Using LDA in SIESTA 5.4.2, the minimum direct gap is calculated candidate by candidate until one of the 9 crystals of space group C2/c comes within 0.100 eV of 1.153 eV. For the crystal structures, a prior relaxation with r2SCAN was used.

The following table lists the known mean atomic mass of each candidate.

| candidate | mean atomic mass (u) |
|---|---|
| CaC2 | 21 |
| Ge2SnO6 | 40 |
| YGa2N3 | 45 |
| SiO2 | 20 |
| BiO2 | 80 |
| YAl2N3 | 31 |
| KFeSe2 | 63 |
| LiNbO3 | 30 |
| YIn2N3 | 60 |

The choice of candidates follows a pattern seen in earlier results for crystals of space group C2/c: a higher mean atomic mass mostly comes with a smaller minimum direct gap. Starting with SiO2, the calculation gives 5.957 eV. Too high. The search turns to BiO2, whose mean atomic mass of 80 u is higher, and finds 1.165 eV. That makes it the crystal sought, and the search stops after two runs.